# Biaxial strain in the (111) plane needed for a given mean nearest-neighbour distance in InP (zinc blende)

At what biaxial strain in the (111) plane does the mean nearest-neighbour distance of InP (zinc blende) come to 2.553 Å, within a tolerance of 0.001 Å? Calculations with PBE in GPAW are used to find out. Calculations for this entry are available only at -1.5, -0.75, 0, +0.75 and +1.5 %.

A first calculation at +1.5 % returns 2.579 Å. So far the result is too high. It is known that stretching a crystal usually moves its atoms apart, so +0.75 % is the natural next step, and it gives 2.577 Å.

Still short of the target after a step in the right direction, the next run goes on to −0.75 % and gives 2.564 Å. A linear estimate from the last two results puts the target near −2.02 %, so the next run is at −1.5 %, the closest setting available, and gives 2.553 Å. The value is close enough to the target of 2.553 Å, which ends the search after four runs.